We seek, among 9 films with (11-20) faces, a crystal with an ionisation energy of 4.84 eV. A deviation of 0.04 eV is accepted. Each candidate is calculated separately with PBEsol, using VASP 6.6.1. The table below gives the band gap of each candidate, taken from earlier calculations.

```
candidate          crystal structure   film  band gap (eV)
Cd2SnTeSe2(11-20)               P3m1  8.4 Å            0.3
GaIn2AsP2(11-20)                P3m1  6.2 Å            0.5
LiAlO2(11-20)                   R-3m  7.0 Å            3.3
ScGaN2(11-20)                   R-3m  4.7 Å            0.2
Mg2PCl(11-20)                  P-6m2  6.7 Å            1.6
InBSbN(11-20)                    R3m  3.6 Å            1.3
Ge2SnSe3(11-20)                 P3m1  4.0 Å            1.0
Sc2O3(11-20)                     R3m  8.5 Å            3.8
Mg3HgTe2S2(11-20)               P3m1  8.6 Å            1.8
```

We draw on earlier results for films with (11-20) faces. In these, a larger band gap usually comes with a higher ionisation energy. The search is guided accordingly. First, Mg3HgTe2S2(11-20) is calculated. Its ionisation energy is 5.51 eV. The result lies above the target. We therefore turn to a crystal with a smaller band gap: ScGaN2(11-20), at 0.2 eV. Its value is 3.87 eV. The last two results define a straight line. It reaches the target at a band gap of about 1.1 eV. Among those left, Ge2SnSe3(11-20) is closest, at 1.0 eV, and gives 4.83 eV. This meets the target. The value for Ge2SnSe3(11-20) is 4.83 eV, close enough to 4.84 eV. The search took three runs.